Minimum direct gap of ScSbTe2Se (single layer) as a function of biaxial strain in its plane

At which biaxial strain in its plane does the minimum direct gap of ScSbTe2Se (single layer) reach 0.978 eV, within 0.006 eV? We answer this with calculations using revTPSS in VASP 6.6.1. The structures used here are not relaxed with the same method. They were relaxed earlier with PBEsol. For this question, the set of allowed settings is fixed: -2.4, -1.2, 0, +1.2 and +2.4 %.

The first setting tried is +1.2 %, which gives 0.914 eV.

The value is below the target. With only one run we cannot tell which way to move, so we try 0 %. The result is 0.943 eV.

The linear estimate from the last two runs is about -1.4 %. At -1.2 %, the nearest available setting, the result is 0.978 eV.

This is within the tolerance, so the search ends.

The runs described in this section appear in the table below, in the order in which they were carried out.

```
strain (%)  minimum direct gap (eV)
1.2                           0.914
0                             0.943
-1.2                          0.978
```